This search aims to identify, among 12 crystals of space group P6/mmm, one whose Young's modulus equals 501 GPa within 8 GPa. The Young's modulus of each candidate is computed individually with PET-OMat-S in UPET 0.3.1. Earlier calculations provide the formation energy for every candidate. These values are given in the following table.

\begin{tabular}{lr}
\hline
candidate & formation energy (eV/atom) \\
\hline
CoSn & -0.09 \\
GdCo3Ni2 & -0.16 \\
FeNiSn2 & -0.12 \\
CaLi9Co2 & 0.22 \\
Ce2Pt3Ru3B4 & -0.52 \\
PrNi2Si3 & -0.58 \\
NaRu3Si2 & -0.07 \\
PrCu3C2 & 0.63 \\
DyLuIr6B4 & -0.69 \\
GdPt5 & -0.69 \\
ZrB2 & -0.99 \\
CeCo3Ag2 & 0.14 \\
\hline
\end{tabular}

In earlier results for crystals of space group P6/mmm, the formation energies and Young's moduli mostly move in opposite directions: a higher formation energy goes with a lower Young's modulus. The search draws on this.

The search starts with Ce2Pt3Ru3B4, for which the calculation gives 221 GPa.

To bring the result up, a candidate with a lower formation energy is needed. The next calculation is for ZrB2, with a formation energy of -0.99 eV/atom, and gives 504 GPa.

This satisfies the tolerance, so the crystal is the one sought. The search required two runs in total.